**The strain along [010] under uniaxial stress at which TaMo6 (Fmmm) attains a prescribed mean nearest-neighbour distance**

The aim is to find the strain along [010] under uniaxial stress at which the mean nearest-neighbour distance of TaMo6 (Fmmm) reaches 2.7166 Å within 0.0008 Å. Each run uses PET-MAD-S 1.6 in UPET. Only the settings 0, +1, +2 and +3 % are available for calculation.

Run 1 is at 0 % and gives 2.7258 Å. At the starting setting, which lies at one end of the range, the value came out too high. All remaining candidates lie on one side of this setting. Of these, +2 % was run next. Its result is 2.7171 Å. The target is met within the tolerance. The search ends with this run.